Using PBE in VASP, we look for a crystal with an ionisation energy of 4.767 eV, within 0.060 eV, among 8 sheets that contain iodine. The candidates are calculated one by one.

From earlier calculations we already know the mean nearest-neighbour distance of every candidate. Here they are:

| candidate | mean nearest-neighbour distance (Å) |
|---|---|
| GaI3 | 2.8201 |
| HfIN | 2.4502 |
| Sn2Pb2I7Br | 3.1730 |
| InTeI | 2.7831 |
| InI | 3.2433 |
| AlCuI4 | 2.7766 |
| CrIO | 2.2283 |
| GeSnI4 | 3.0787 |

To choose the next candidate, we use a trend seen in earlier results for sheets that contain iodine: those with a larger mean nearest-neighbour distance mostly have a higher ionisation energy.

1. We start with GaI3. Its ionisation energy is 6.192 eV.
2. The result is above the target. We therefore pick a crystal with a smaller mean nearest-neighbour distance, HfIN (2.4502 Å), and get 5.054 eV.
3. The value is too high, so we choose CrIO, which has a smaller mean nearest-neighbour distance of 2.2283 Å. The calculation gives 4.771 eV.

That meets the target of 4.767 eV within the tolerance, so this is the crystal we wanted.